### Mean nearest-neighbour distance of Ti2N (I4_1/amd) as a function of biaxial strain in the (001) plane

The aim is to find the biaxial strain in the (001) plane at which the mean nearest-neighbour distance of Ti2N (I4_1/amd) reaches 2.0394 Å, within 0.0010 Å. This is determined from PET-OMat-S calculations in UPET. The available settings are limited to -1, 0, +1 and +2 %.

The initial run is at 0 %. It gives 2.0553 Å. The result lies above the target. With only one run the trend is unknown, so +2 % is tried next and gives 2.0387 Å. The value falls inside the tolerance, which ends the search. Exactly 2.0394 Å would correspond to about +1.92 %, by interpolation between runs.